### Locating a desired effective hole mass among crystals that contain magnesium

To find which of 11 crystals that contain magnesium has an effective hole mass of 1.81 mₑ within 0.05 mₑ, I calculated the candidates one by one using ABINIT at the PBEsol level. For each candidate, the band gap was already available from earlier calculations. These values are as follows.

```
candidate,structure,band gap (eV)
MgAl2C2,P-3m1,1.6
MgCdSeS,P3m1,1.6
MgCdSe2,P3m1,1.3
CaMg2BiP,P3m1,0.6
MgTiO3,R3c,3.5
MgZn8CdSe10,Pm,1.1
Mg3P2,P-3m1,1.1
Mg2HfSiAs4,I-4,0.9
SrMgTi2O6,I-42m,2.3
Mg3HgTe3Se,R3m,0.8
Mg3ZnSe4,P-6m2,0.7
```

Earlier results show a tendency among crystals that contain magnesium: a larger band gap mostly goes with a larger effective hole mass. This served as a guide for the choice.

1. I began with MgCdSeS, which gave 0.47 mₑ.
2. With the result too low, a larger band gap was called for, and MgTiO3 (3.5 eV) came next, giving 1.81 mₑ.

Its value matches the target of 1.81 mₑ within the tolerance, so this is the crystal I was looking for.